# The formation energy of crystals of three elements and a search for a chosen value

Among 13 crystals of three elements, I searched for the one whose formation energy is -0.423 eV/atom, with a tolerance of 0.060 eV/atom. I calculated the formation energy for each candidate in turn using rev-vdW-DF2 in VASP. Earlier calculations give the volume per atom for every candidate. I list them below.

```
candidate	structure	volume per atom (Å³)
TaMoTe4	P-6m2	26.1
WSn2Se6	C2/m	24.7
Sn4TeSe3	P4mm	28.8
Hg4SeS3	Pm	25.5
Ga2Sn2S5	P-3m1	21.1
NiICl	R3m	24.0
AlBN2	Aem2	10.1
VMoSe4	P-6m2	20.3
Sb2Te2Se	P-1	30.8
SrSn3O4	Cm	17.8
Li2ICl	Amm2	24.0
GeSn3C4	Pmm2	15.7
Sn2PI	Pmc2_1	31.2
```

Since earlier results for crystals of three elements show that a larger volume per atom mostly means a higher formation energy, I used the volume per atom to decide where to look next.

1. The search started with Li2ICl, whose formation energy turned out to be -1.631 eV/atom.
2. Since the result was below the target, I moved to a larger volume per atom and tried Sn2PI (31.2 Å³), which gave -0.141 eV/atom.
3. To bring the result down, I went to Sn4TeSe3, which has a smaller volume per atom (28.8 Å³). Its result was -0.414 eV/atom.

This crystal matches the target of -0.423 eV/atom within the tolerance, which ended my search.